Finding a crystal with a given elastic constant C11 among crystals of space group P-3m1

Exercise: which of 10 crystals of space group P-3m1 has an elastic constant C11 of 504 GPa, within 20 GPa? The elastic constant C11 is calculated with HSE06 in the unnamed plane-wave code, one candidate at a time. We already know the volume per atom of every candidate from earlier calculations. The values are as follows.

```
candidate  volume per atom (Å³)
Zr2VC3                   11.409
TaMo3N4                   9.973
Y2S3                     23.335
Y3Mg2Zn                  26.115
La2Se3                   30.241
Ti2VC3                    9.492
Y2Se3                    26.800
AlGa2Co2                 13.199
Y2O3                     13.450
ZrNbC2                   11.906
```

What do earlier results tell us? For crystals of space group P-3m1, the elastic constant C11 is mostly lower when the volume per atom is larger. We pick candidates with this in mind. First we calculate Ti2VC3. This gives 604 GPa. We are too high. A crystal with a larger volume per atom should help. AlGa2Co2 has 13.199 Å³ and gives 260 GPa. A straight line through the last two results puts the target at a volume per atom of about 10.570 Å³. Of the crystals left, TaMo3N4 comes nearest, with 9.973 Å³. It gives 677 GPa. Draw a straight line through the last two points. It meets the target near a volume per atom of 11.311 Å³. The closest remaining candidate is Zr2VC3 (11.409 Å³). The result is 510 GPa. So this is the crystal we wanted. The search took four runs.